The share of Mg replaced by Ca is varied until the calculated mean nearest-neighbour distance of Mg3CdI2N2 (Cmm2) comes within 0.0080 Å of 2.2882 Å. All runs use PET-OMat-S in UPET 0.3.1. The admissible settings for a run are limited to 0, 33.3, 66.7 and 100 %.

The search begins at 66.7 %, where the result is 2.3792 Å.

With the value too high and the trend unknown, the next run is placed at 0 %, giving 2.2933 Å. This satisfies the tolerance. In total the search comprised two runs.